Target: a density of 9.498 g/cm³ for SrTa2PbO6 (P4/mmm), within 0.010 g/cm³. To get there, the biaxial strain in the (110) plane is changed and each run is calculated in UPET 0.3.1 with PET-OMAD-S. Runs can be done only at -0.75, 0, +0.75 and +1.5 %.

Run 1, at 0 %, yields 9.562 g/cm³. Current value too high. As stretching a crystal usually lowers its density, +1.5 % is the setting to try now. It gives 9.433 g/cm³. Straight-line estimate: +0.74 %. The run at +0.75 %, nearest to it, yields 9.497 g/cm³. Target reached, and the search ends after three runs.